# A target minimum direct gap among crystals that contain chlorine

Which of 16 crystals that contain chlorine reaches a minimum direct gap of 4.89 eV, within 0.10 eV? We answer by computing candidates in turn with rev-vdW-DF2 in CP2K. Earlier calculations give the formation energy of each candidate, as listed below.

| candidate | structure | formation energy (eV/atom) |
|---|---|---|
| Cs2SnPbBr2Cl4 | I4/mmm | −1.61 |
| Rb2LuTlCl6 | P4/mmm | −1.94 |
| CsLiCl2 | P4/nmm | −2.08 |
| NaCl | rock salt | −1.97 |
| Cs3RbCl4 | Im-3m | −2.17 |
| CsLi2Cl3 | Cmcm | −2.06 |
| Hg2ICl | I4mm | −0.53 |
| Cs2Ca2BrCl5 | Cmmm | −2.48 |
| CsRbScTlCl6 | F-43m | −2.08 |
| BaGeCl4 | P4/nmm | −1.89 |
| K2Ca2BrCl5 | Cmmm | −2.37 |
| CsRbYTlCl6 | F-43m | −2.12 |
| CsAg2Cl3 | Cmcm | −1.10 |
| Cs2CdSnBr2Cl4 | I4/mmm | −1.61 |
| CsAgCl2 | P4/nmm | −1.38 |
| Cs2BaSnBr2Cl4 | I4/mmm | −1.96 |

Among crystals that contain chlorine, those with a higher formation energy mostly have a smaller minimum direct gap, according to earlier results. The search uses this trend. The search begins with K2Ca2BrCl5. Its minimum direct gap is 4.30 eV. Since the value is below the target, we try Cs2Ca2BrCl5, with a lower formation energy of −2.48 eV/atom. This gives 4.96 eV. It matches 4.89 eV within the tolerance. The search ends after two runs.